Searching films that contain silicon for a wanted ionisation energy

Let's search 13 films that contain silicon for one whose ionisation energy comes to 5.290 eV, within 0.100 eV, calculating one candidate at a time with LDA in SIESTA 5.4.2. Here is the band gap for every candidate, taken from earlier calculations:

| candidate | crystal structure | film | band gap (eV) |
|---|---|---|---|
| ZnSiO3(100) | C2/m | 5.9 Å | 2.999 |
| ZrSiN2F2(010) | – | 7 Å, F at the surface | 2.685 |
| HfSiO4(110) | I4_1/amd | 7.0 Å | 4.286 |
| Zr3Si3Br2N6F4(010) | – | 7 Å, Br at the surface | 2.737 |
| SnSiO4(010) | Cmmm | 6.4 Å | 1.524 |
| SiSn(100) | Pmma | 8.3 Å, H-capped | 1.136 |
| Si3Ge(110) | Pmma | 6.9 Å, H-capped | 1.809 |
| Zr3Si3H2N6F4(010) | – | 7 Å, H at the surface | 2.452 |
| In2SiS(11-20) | R3m | 4.3 Å | 1.461 |
| SiO2(110) | C222_1 | 12.9 Å | 2.256 |
| ZnSiSb2(11-20) | P3m1 | 4.3 Å | 0.843 |
| SiC(110) | zinc blende | 9.2 Å, H-capped | 1.976 |
| Si3N4(0001) | P6_3/m | 5.8 Å | 2.267 |

We can lean on earlier results here. For films that contain silicon, a larger band gap mostly comes with a higher ionisation energy.

The search opens with SiSn(100), with an ionisation energy of 4.630 eV.

This undershoots. The search turns to Si3Ge(110), whose band gap is larger at 1.809 eV. The result is 5.553 eV.

Drawing a straight line through these two points, the target falls near a band gap of 1.617 eV. Closest among the remaining crystals is SnSiO4(010) (1.524 eV), which gives 7.835 eV.

That didn't go as expected. With SnSiO4(010) we landed further from the target, so clearly the band gap isn't all that matters. Because the result is too high, we choose In2SiS(11-20) next, whose band gap of 1.461 eV is smaller. Its value is 5.207 eV.

That matches 5.290 eV, so the search ends here after four runs.